This page records a search for the strain along [001] under uniaxial stress that brings the density of WMoN2 (Pmm2) to 13.11 g/cm³ (tolerance 0.01 g/cm³), using MACE-MPA-0 as implemented in MACE. The available settings are limited to -3.6, -2.4, -1.2 and 0 %.

The search begins at 0 %, where the result is 12.96 g/cm³.

The result up to this point is too low. Given that stretching a crystal usually lowers its density, the setting -1.2 % is taken next, and it gives 13.03 g/cm³.

Fitting a straight line to the two most recent points suggests about -2.6 %. The closest setting that can be used is -2.4 %, where the result is 13.09 g/cm³.

Continuing beyond the last setting to -3.6 % gives 13.15 g/cm³, as the previous step had not gone far enough.

The search ends without a setting that satisfies the tolerance. The target, 13.11 g/cm³, falls between the results for the adjacent settings -3.6 % and -2.4 %. Of these, -2.4 % comes closest, giving 13.09 g/cm³. Interpolating linearly, the target would be reached at approximately -2.8 %.